Picking from crystals that contain phosphorus by basal-plane product of resistivity and mean free path

Goal: which of 13 crystals that contain phosphorus has a basal-plane product of resistivity and mean free path of 19.59 ×10⁻¹⁶ Ω m², within 2.00 ×10⁻¹⁶ Ω m²? Basal-plane product of resistivity and mean free path calculated one candidate at a time, with PBEsol in the unnamed code.

Each candidate already has a calculated Fermi velocity. The values are below.

| candidate | structure | mean Fermi velocity (×10⁵ m/s) |
|---|---|---|
| AlInP2 | R-3m | 5.808 |
| NbAlPC | P3m1 | 5.351 |
| HfTiPC | P4/mmm | 5.812 |
| ZrP2 | P6/mmm | 7.112 |
| Al2AsP | R-3m | 7.184 |
| WP | NiAs type | 7.084 |
| AlP2 | P6/mmm | 12.501 |
| TaNbP2 | P-6m2 | 3.536 |
| GaInP2 | R-3m | 7.159 |
| Hf2PC | R-3m | 6.970 |
| Zr2PC | P-3m1 | 3.184 |
| VWPC | R3m | 3.520 |
| Ta2AsP | P-6m2 | 3.227 |

Earlier results on crystals that contain phosphorus: as the Fermi velocity rises, the basal-plane product of resistivity and mean free path mostly falls. A higher Fermi velocity usually means a smaller basal-plane product of resistivity and mean free path. This guides which candidate to try.

Hf2PC first. Result: 10.10 ×10⁻¹⁶ Ω m². This is below the target, so a crystal with a lower Fermi velocity is next: AlInP2, with 5.808 ×10⁵ m/s. It gives 13.46 ×10⁻¹⁶ Ω m². Linear estimate for Fermi velocity: 3.688 ×10⁵ m/s. TaNbP2 is closest among those left, with 3.536 ×10⁵ m/s. Value 56.12 ×10⁻¹⁶ Ω m². From the last two results, a straight line points to a Fermi velocity of about 5.482 ×10⁵ m/s. Ran NbAlPC (5.351 ×10⁵ m/s): 20.86 ×10⁻¹⁶ Ω m². This is the crystal we were looking for. The search ends.